Using VASP 6.6.1 with r2SCAN, we search for the shear strain between [001] and [010] at which the mean nearest-neighbour distance of TaW3Si8 (C2/m) equals 2.610 Å, allowing 0.002 Å. Runs can be performed at 0, +1.2, +2.4 and +3.6 %, but not at any intermediate setting.

At +1.2 %, the first result is 2.614 Å. The value is above the target. A second run at +2.4 % is needed to find the direction, and gives 2.604 Å. The target of 2.610 Å lies between the results for +1.2 % and +2.4 %, which are neighbouring settings, but neither is within the tolerance. The closest is +1.2 %, with 2.614 Å. A straight line between the two results reaches the target at about +1.7 %.